The lattice parameter c of HfSeS (P-3m1) should come to 11.473 Å, within 0.040 Å. The question is which pressure achieves this. Runs with PET-OMat-S+D3(BJ) in UPET are used to find out. Only 0, 2, 4 and 8 GPa can be used. Other settings are not available for runs.

First run: at 0 GPa, the value is 11.822 Å. The value so far is too high. It is known that pressure usually shortens the lattice parameters. The next setting is therefore 2 GPa. It gives 11.501 Å. This is within the tolerance. The search ends.